At what strain along [010] under uniaxial stress does ZnSiN2 (Pna2_1) attain a mean nearest-neighbour distance of 1.8135 Å, to within 0.0010 Å? Calculations with PBE+D3(BJ) in SIESTA 5.4.2 are used to answer this. Within this study, a crystal can be evaluated at -1.5, 0, +1.5 and +3 % only.

The first run, at 0 %, gives 1.8172 Å.

The result up to this point is too high. Given that stretching a crystal usually moves its atoms apart, the setting -1.5 % is examined next. It gives 1.8115 Å.

The settings -1.5 % and 0 % are neighbours, and the target of 1.8135 Å lies between their results, but neither result is within the tolerance. The closer of the two is -1.5 %, with 1.8115 Å. A linear interpolation between them reaches the target at about -1.0 %.